### Screening crystals of three elements for a target band gap

To find which of 11 crystals of three elements reaches a band gap of 2.98 eV, to within 0.20 eV, the candidates go through G0W0@PBE calculations in VASP one at a time. These calculations start from structures that had already been relaxed with PBE.

The mean atomic mass of every candidate is already known and listed below.

```
candidate,structure,mean atomic mass (u)
TaBiO4,Cmmm,75.65
Y2Te2S,P-6m2,93.01
LaYO3,P-3m1,55.16
HfSnO4,R-3m,60.20
NaLi3F4,Pm-3m,14.98
PbTiO3,cubic perovskite,60.61
MgAgF3,cubic perovskite,37.83
Cd2HgS3,P3m1,86.93
ZrTiO4,P2_1,33.85
Ga4As3P,P-43m,66.83
Al5InN6,P31m,27.81
```

A pattern from earlier results for crystals of three elements helps here: those whose mean atomic mass is higher mostly have a band gap that is smaller. Calculated first, Ga4As3P yields a band gap of 1.22 eV. The result is too low. Aiming higher, we pick a candidate with a lower mean atomic mass, namely LaYO3 with 55.16 u, and obtain 5.80 eV. A straight-line estimate from the last two runs calls for a mean atomic mass of around 62.35 u. Next comes PbTiO3, the nearest remaining candidate at 60.61 u, which gives 3.03 eV. The value lies within the tolerance, which makes this crystal the answer to the search.